We seek, among 16 crystals that contain hafnium, a crystal whose effective hole mass equals 2.6 mₑ to within 0.1 mₑ, calculating the effective hole mass of each candidate in turn with VASP using PBE.

Previous calculations have established the minimum direct gap for each candidate, and the table that follows gathers these results.

| candidate | structure | minimum direct gap (eV) |
|---|---|---|
| HfNiSn | half-Heusler | 1.09 |
| MgHfSi2O7 | C2 | 4.84 |
| ZrHfSi8C10 | Cm | 0.77 |
| KHf2BiO6 | C2/m | 3.26 |
| HfGeSn2O8 | P2/m | 1.24 |
| Zr2HfGeO8 | Imm2 | 2.12 |
| ZrHfSiGeO8 | Cm | 3.81 |
| CsScHf2O6 | Amm2 | 3.68 |
| LaHfTaO6 | P312 | 4.33 |
| ZrHf2Pb3O9 | Pm | 2.86 |
| HfTi3O8 | P2/m | 1.96 |
| HfTi2Ni3Sn3 | Imm2 | 0.59 |
| Zr2HfSnO8 | I-42m | 3.70 |
| HfSi2C3 | P6_3mc | 0.98 |
| HfPbO3 | Cm | 1.84 |
| ZrHfSi2N4O2 | P1 | 2.95 |

For crystals that contain hafnium, earlier results show that the minimum direct gap and the effective hole mass mostly rise together, with a larger minimum direct gap usually coinciding with a larger effective hole mass, and the search made use of this.

The search starts with Zr2HfGeO8, for which the calculation gives 1.9 mₑ.

Because the last value is too low, ZrHf2Pb3O9 is chosen next for its larger minimum direct gap of 2.86 eV, yielding 0.6 mₑ.

The value for ZrHf2Pb3O9 departs from the target rather than approaching it, a reminder that the minimum direct gap is not the only factor involved. As the result falls short of the target, the search turns to a crystal with a larger minimum direct gap, namely LaHfTaO6 (4.33 eV), and obtains 2.1 mₑ.

Joining the last two results by a straight line suggests a minimum direct gap near 4.82 eV. The nearest remaining candidate is MgHfSi2O7, with 4.84 eV, for which the result is 2.6 mₑ.

The crystal thus satisfies the requirement, and the search concluded after four runs.